At which pressure does the volume per atom of Zr3HfO8 (C2/m) come to 10.566 Å³, within 0.030 Å³? This question is addressed by PET-MAD-S 1.6 calculations performed with UPET 0.3.1. No settings other than 0, 4, 8 and 16 GPa were included in the calculations.

A first run is performed at 0 GPa and gives 10.891 Å³. The present value is too high. Because pressure lowers the volume per atom, the appropriate next setting is 4 GPa, and this yields 10.724 Å³. From a linear estimate through the last two points, the target should lie at roughly 7.8 GPa. At 8 GPa, the closest available setting, we obtain 10.569 Å³. The result agrees with 10.566 Å³ to within the tolerance, so the search ends here, after three runs in total.